Here 14 films that contain rubidium are searched for an ionisation energy of 6.905 eV, within 0.200 eV. r2SCAN runs in the unnamed code take them one after another. Below, the band gap of each candidate, taken from earlier calculations.

```
candidate          crystal structure                     film  band gap (eV)
RbPb2AsBr2(11-20)              P-6m2                    4.3 Å            1.6
Rb2SiI5Br(100)                  I4mm                   15.8 Å            0.7
RbSrCO3F(11-20)                P-6m2                    7.9 Å            4.2
RbGaSbH(11-20)                  P3m1                    8.7 Å            1.7
Rb3As(0001)                 P6_3/mmc                   10.9 Å            0.3
RbBrO3(11-20)                    R3m                   12.3 Å            4.6
RbKY2F8(11-20)                     –   8 Å, Rb at the surface            7.2
RbCl(001)                  rock salt                    6.7 Å            5.5
Rb3B3H8Cl4(001)                    –  10 Å, Cl at the surface            1.7
Rb3B3H8F4(001)                     –   10 Å, F at the surface            6.0
Rb2K3Cl5(110)                      –  11 Å, Rb at the surface            5.1
CsRbO2(100)                     Imm2                    8.4 Å            1.4
Rb2Se(110)              antifluorite                   17.2 Å            2.0
RbBH4(001)                         –   10 Å, H at the surface            6.4
```

Among films that contain rubidium, those with a larger band gap mostly have a higher ionisation energy, according to earlier results. The choice follows that.

1. A first run on RbPb2AsBr2(11-20) returns an ionisation energy of 4.463 eV.
2. Too low. A crystal with a larger band gap comes next: RbBrO3(11-20), at 4.6 eV. It gives 6.874 eV.

The search ends here, after two runs. This crystal is the one sought.